### Selecting one of the films with (0001) faces by work function

Which of 10 films with (0001) faces has a work function of 3.86 eV, within 0.07 eV? I calculated the work function with PBE in Quantum ESPRESSO 7.5, one candidate at a time.

I start from the mean nearest-neighbour distances obtained in earlier calculations, which the table below gives for each candidate.

\begin{tabular}{lrrr}
\hline
candidate & crystal structure & film & mean nearest-neighbour distance (Å) \\
\hline
Ru(0001) & hcp & 10.6 Å & 2.61 \\
Li5Sn2(0001) & R-3m & 6.6 Å & 2.72 \\
LiMg2(0001) & P6\_3/mmc & 22.7 Å & 3.08 \\
ScHf3(0001) & P6\_3/mmc & 7.6 Å & 3.06 \\
Ag2Au(0001) & CdI2 type & 21.7 Å & 2.92 \\
TaCo3(0001) & R-3m & 10.4 Å & 2.49 \\
WSn2(0001) & P6\_222 & 10.0 Å & 2.79 \\
In3Pd2(0001) & P-3m1 & 16.9 Å & 2.79 \\
La(0001) & P6\_3/mmc & 9.1 Å & 3.65 \\
Ti(0001) & – & 9 Å, Ti at the surface & 2.74 \\
\hline
\end{tabular}

For films with (0001) faces, earlier results indicate that a larger mean nearest-neighbour distance mostly goes with a smaller value of work function, and I chose the candidates with this in mind.

1. The first candidate is WSn2(0001), and its work function comes out as 4.20 eV.
2. Too high, so I looked for a larger mean nearest-neighbour distance and took Ag2Au(0001) (2.92 Å). The result is 4.54 eV.
3. Here the result for Ag2Au(0001) went against the rule of thumb, away from the target. Since the mean nearest-neighbour distance does not settle it, the search continues. Since the result is too high, the next candidate has a larger mean nearest-neighbour distance. I chose ScHf3(0001) (3.06 Å), which gives 4.14 eV.
4. A straight line through the last two results puts the target at a mean nearest-neighbour distance of about 3.16 Å. Of the remaining candidates, LiMg2(0001) comes nearest, at 3.08 Å. It gives 3.83 eV.

So this is the crystal that the search was meant to find, reached after four runs.